Finding the pressure that gives La2MoN2O2 (P-6m2) a chosen volume per atom

In this part I wanted to find out at which pressure the volume per atom of La2MoN2O2 (P-6m2) reaches 15.7 Å³, within 0.1 Å³. To answer this I ran calculations with MACE-MPA-0 in MACE 0.3.16. The settings available to me were 0, 2.5, 5 and 10 GPa, and no others.

At 0 GPa, where I began, the value came out as 16.3 Å³.

The value so far was too high. Since pressure lowers the volume per atom, I moved to 5 GPa, which gave 15.7 Å³. Because this result is within the tolerance of the target, I did not need any further runs.